Biaxial strain in the (001) plane as a control parameter for the volume per atom of LiMg2Pt (Heusler)

At which biaxial strain in the (001) plane does the volume per atom of LiMg2Pt (Heusler) come to 16.21 Å³, within 0.01 Å³? This is determined from PET-OMAD-S calculations carried out in UPET 0.3.1. Within the present scheme, calculations are possible exclusively at -1, -0.5, 0, +0.5 and +1 %.

The initial run is made at −0.5 % and yields 16.03 Å³. The current value is too low. It is known that stretching a crystal usually gives it more volume. The search therefore moves to +0.5 %, which yields 16.15 Å³.

The straight line through the two most recent results meets the target at roughly +1.00 %. At +1 %, the nearest setting that can be used, the calculation gives 16.21 Å³. This value meets the target of 16.21 Å³ within the tolerance, and no further run is needed.